We look for the strain along [0001] under uniaxial stress that gives TiSiC2 (P3m1) a volume per atom of 11.476 Å³, to within 0.005 Å³. Each run is a PBEsol calculation in VASP. Each run must use one of the listed settings. These are -1, -0.5, 0, +0.5 and +1 %.

The search begins at +1 %, with a result of 11.549 Å³. Our value is too high. Because stretching a crystal usually gives it more volume, the search moves toward 0 %. That run gives 11.500 Å³. Draw a straight line through the last two results. It hits the target at about -0.49 %. We run the nearest setting, -0.5 %, and get 11.475 Å³. It meets the tolerance. In total the search took three runs.